Aim: to find which of 10 crystals of space group R3c has a Debye temperature of 586.17 K, within 9.00 K. The Debye temperature is calculated with SevenNet-0 in SevenNet, one candidate at a time.

For each candidate the mean atomic mass is known in advance. The table gives these values.

```
candidate  mean atomic mass (u)
ZnSiO3                       28
NaBiO3                       56
ZrCoO3                       40
ZnSnO3                       46
VIrO3                        58
ZrZnO3                       41
HfZnO3                       58
YCrO3                        38
ScFeO3                       30
GaInO3                       47
```

For crystals of space group R3c, previous results show that the Debye temperature is mostly lower where the mean atomic mass is higher. The next candidate is chosen with this in mind.

ZrCoO3 is calculated first, giving a Debye temperature of 441.24 K. Below target. Next: ScFeO3, lower mean atomic mass (30 u). Result: 584.18 K. This is the crystal that was sought, and the search ends.